At which share of Si replaced by Ge does the mean nearest-neighbour distance of Si2SnC3 (P3m1) reach 2.0024 Å, within 0.0040 Å? We answer this with PBEsol calculations in GPAW. Calculations can be done at 0, 16.7, 50, 83.3 and 100 % only.

First run: 16.7 %, giving 1.9275 Å. The value is too low, and the direction is not yet known. A run at 83.3 % gives 1.9840 Å.

That moved toward the target but fell short. At 100 %, further on, the result is 2.0041 Å. This is within the tolerance, so the search ends. The exact target of 2.0024 Å lies at about 98.6 %, by interpolation between runs.